We set out to find which biaxial strain in the (0001) plane gives MgZnO2 (P3m1) a minimum direct gap of 3.05 eV, within 0.01 eV, by calculating with HSE06@PBE in GPAW. The structures used here come from an earlier relaxation with PBEsol, a different method from the one used for the values. The calculations can only be run at a fixed set of settings, however: -1.5, 0, +1.5 and +3 %.

The opening run is made at 0 % and returns 3.09 eV.

That is too high, and a single run does not show which way to go, so a second is made at +1.5 %. It gives 3.05 eV.

That is within the tolerance, so the search stops here.